The task is to find, among 15 films with (11-20) faces, a crystal whose ionisation energy is 5.80 eV. A deviation of 0.06 eV is allowed. The calculations use HSE06 in VASP, one crystal after another. All structures were first relaxed. This was done with PBE. We already know the band gap of every candidate from earlier calculations. The values are as follows.

```
candidate        crystal structure             film  band gap (eV)
InCuTe2(11-20)                P3m1            4.4 Å          1.909
Al2PN(11-20)                   R3m            7.0 Å          2.192
LaLuO3(11-20)                 P3m1            5.6 Å          3.535
AlN(11-20)                wurtzite            7.8 Å          3.892
LiScS2(11-20)                 R-3m            7.4 Å          3.086
LuF3(11-20)                  P-3m1            5.8 Å          8.410
GaInP2(11-20)                 P3m1            4.0 Å          2.671
Li4SeS(11-20)                 R-3m            8.3 Å          4.179
ZnTe(11-20)               wurtzite            8.7 Å          2.858
Si3GeSn2(11-20)               P3m1  6.3 Å, H-capped          2.132
SiGeSn2(11-20)                 R3m  8.7 Å, H-capped          1.515
GaInSbAs(11-20)               P3m1            4.4 Å          2.199
GaInSb2(11-20)                P3m1            9.1 Å          1.473
MgZnO2(11-20)                 R-3m            4.6 Å          1.616
SiGe4Sn(11-20)                P3m1  8.3 Å, H-capped          1.526
```

What do earlier results tell us? For films with (11-20) faces, the ionisation energy is mostly higher when the band gap is larger. We pick candidates with this in mind. For ZnTe(11-20), the first candidate, we get 5.91 eV. Too high. We move to a smaller band gap and choose GaInP2(11-20) (2.671 eV). This gives 6.13 eV. The value for GaInP2(11-20) went away from the target. The band gap is clearly not the only factor. The search continues. We are too high. A crystal with a smaller band gap should help. Al2PN(11-20) has 2.192 eV and gives 5.79 eV. This crystal meets the target of 5.80 eV. We stop after three runs.